Matching a target maximum gap near the Fermi level within a set of tin-doped crystals

12 tin-doped crystals are candidates. Goal: maximum gap near the Fermi level 1.0 eV within 0.1 eV. The maximum gap near the Fermi level of each is computed in turn with PBE in VASP.

Distance to the site's neighbours from earlier calculations, by candidate:

```
candidate   crystal structure                                                               defect  mean distance to neighbours (Å)
VCu3S4                  P-43m                                           Sn-doped, cell of 32 atoms                           2.4194
Ge3N4                   I-43d                                           Sn-doped, cell of 28 atoms                           2.0399
GaAlP2                     Cm                                           Sn-doped, cell of 24 atoms                           2.5764
Al2SbP                  P-4m2                                           Sn-doped, cell of 32 atoms                           2.6359
InAlSb2                   R3m                                           Sn-doped, cell of 28 atoms                           2.7273
Al6Sb2As3P                 Cm                                           Sn-doped, cell of 24 atoms                           2.6216
ZnIn2Te4                  I-4  Sn-doped, −1.6% biaxial strain in the (001) plane, cell of 35 atoms                           2.9247
AlCuO2               P6_3/mmc                                           Sn-doped, cell of 32 atoms                           2.0966
Si5GeN8                  R-3m                                           Sn-doped, cell of 28 atoms                           2.0808
B2SbAs                  P-4m2                                           Sn-doped, cell of 32 atoms                           2.2571
YF3                 ReO3 type                                           Sn-doped, cell of 32 atoms                           2.1759
TaAlO4                 I4_1md                                           Sn-doped, cell of 36 atoms                           2.0932
```

Among tin-doped crystals, a larger distance to the site's neighbours mostly goes with a smaller maximum gap near the Fermi level, according to earlier results. The search uses this. First candidate: Sn-doped YF3. Its maximum gap near the Fermi level is 3.4 eV. A candidate with a larger distance to the site's neighbours should bring the value down. The next one is Sn-doped ZnIn2Te4, whose distance to the site's neighbours is 2.9247 Å, and it gives 0.5 eV. A straight line through the last two results puts the target at a distance to the site's neighbours of about 2.7956 Å. Nearest among those left: Sn-doped InAlSb2 (2.7273 Å), giving 0.2 eV. The value for Sn-doped InAlSb2 departs from the target, against expectation from distance to the site's neighbours. Other factors matter. The search continues. With the value too low, Sn-doped VCu3S4 follows, with a smaller distance to the site's neighbours of 2.4194 Å. It yields 1.1 eV. This crystal satisfies the search for 1.0 eV. Total: four runs.